### How the strain along [0001] under uniaxial stress was adjusted to set the static permittivity of KSrCO3F (P-6m2)

We searched for the strain along [0001] under uniaxial stress at which KSrCO3F (P-6m2) had a static permittivity of 14.3, allowing a deviation of 0.5. All runs used PBEsol in VASP. We restricted ourselves to -0.75, 0, +0.75 and +1.5 %, because no calculations could be carried out at any other setting.

We began with a run at 0 %, which gave 13.2. The value was below the target, but a single run did not show the direction to move in. We tried −0.75 % next and got 15.6. The results for −0.75 % and 0 % lay on either side of the target of 14.3, but each was outside the tolerance. Because −0.75 % and 0 % were adjacent settings, the search stopped here. The nearest result came from 0 %, at 13.2. Interpolating linearly, we found that the target would be met at about −0.34 %.